We look for a crystal with a volume per atom of 10.0 Å³, within 0.3 Å³, among 14 crystals that contain titanium. Each candidate is calculated separately with PBEsol+D4, using VASP. The mean atomic mass is already known for each candidate and is listed in the following table.

```
candidate                  mean atomic mass (u)
TiSi2 (Fddd)                               34.7
TiB2 (P6/mmm)                              23.2
TiO2 (P4_2/mnm)                            26.6
TiAl (CsCl type)                           37.4
TiO (NiAs type)                            31.9
TiC (rock salt)                            29.9
TiTe2 (CdI2 type)                         101.0
BaTiO3 (cubic perovskite)                  46.6
TiAl3 (I4/mmm)                             32.2
TiPd3 (Fm-3m)                              91.8
TiAl (WC type)                             37.4
Ti3Al (Fm-3m)                              42.6
TiO2 (C2/m)                                26.6
TiPd (CsCl type)                           77.1
```

Previous work on crystals that contain titanium indicates that a higher mean atomic mass usually accompanies a larger volume per atom. This relation helps decide which candidate to try next. Starting with TiB2, we obtain 8.2 Å³. The result lies below the target, so the next choice is TiSi2, with a higher mean atomic mass of 34.7 u. This gives 13.6 Å³. The result lies above the target, so the next choice is TiO2 (P4_2/mnm), with a lower mean atomic mass of 26.6 u. This gives 10.2 Å³. That value is close enough to the target of 10.0 Å³, so this crystal is the one sought.